### Pressure as a route to a target volume per atom in ZrSnPb2O6 (R3m)

Which pressure gives ZrSnPb2O6 (R3m) a volume per atom of 13.404 Å³, within 0.030 Å³, is determined here by calculations with LDA in GPAW. Runs could be performed at 0, 2.5, 5 and 7.5 GPa and at no other settings.

The first run, at 0 GPa, gives 13.628 Å³. The value so far was too high. Since pressure lowers the volume per atom, the next run moved to 2.5 GPa, which gave 13.405 Å³. Since this is within the tolerance of the target value, the search was complete after two runs.